### Determination of the thickness of a film with (110) faces at which AlN (zinc blende) reaches a specified band gap

This entry records the search for the thickness of a film with (110) faces at which the band gap of AlN (zinc blende) reaches 2.62 eV, within 0.01 eV. Each run is a PBEsol calculation performed in VASP 6.6.1. Calculations are available only at the following settings: 6.2, 9.3, 12.4 and 15.5 Å.

A first calculation at 12.4 Å returns 2.71 eV. Being too high, this value calls for a second run, since the direction cannot be inferred from one point. At 15.5 Å the result is 2.77 eV. As the last step increased the distance from the target, the direction is reversed and a run at 9.3 Å follows. It yields 2.62 eV. With this result inside the tolerance, the search is complete after three runs.